Problem: 11 crystals that contain chromium are candidates for a mean nearest-neighbour distance of 2.4306 Å, within 0.0200 Å. We calculate them one by one with PBEsol in VASP. Each candidate's mean atomic mass is available from the start:

| candidate | mean atomic mass (u) |
|---|---|
| CrWO6 (P4/mbm) | 41.48 |
| CrW2MoC4 (Cm) | 70.46 |
| MnCrAsP (P3m1) | 53.21 |
| Cr2C (CdI2 type) | 38.67 |
| Cr3FeAs4 (P2/m) | 63.94 |
| CrMoN3F3 (Cm) | 30.87 |
| CrIn2O6 (P-31m) | 41.96 |
| CrWN2 (P-3m1) | 65.96 |
| MnCrTe2 (Pmma) | 90.53 |
| VCr5Si2 (P-4m2) | 45.89 |
| CrInF4 (P-43m) | 40.47 |

Earlier results for crystals that contain chromium show that a higher mean atomic mass mostly goes with a larger mean nearest-neighbour distance. This guides the choice. We start with VCr5Si2: 2.3020 Å. The result is below the target, so we move to a higher mean atomic mass and take MnCrAsP, at 53.21 u. Result: 2.3659 Å. A linear estimate places the target at about 60.62 u in mean atomic mass. Of the remaining crystals, Cr3FeAs4 (63.94 u) is nearest. Result: 2.4411 Å. The search ends here: this crystal is the one sought, after three runs.